Adjusting pressure to reach a set mean nearest-neighbour distance in Mg (hcp)

At which pressure would the mean nearest-neighbour distance of Mg (hcp) come to 3.1778 Å, within 0.0030 Å? This was determined by MEAM calculations in LAMMPS. Only the settings 0, 0.5, 1 and 2 GPa were available for the runs.

The search began at 0 GPa, which gave 3.1913 Å. The run left the value too high. As pressure usually brings the atoms closer together, the setting was moved to 0.5 GPa, and the result was 3.1776 Å.

This met the tolerance, and no further runs were needed. In total, two runs were made. By interpolation, 3.1778 Å exactly would lie at about 0.493 GPa.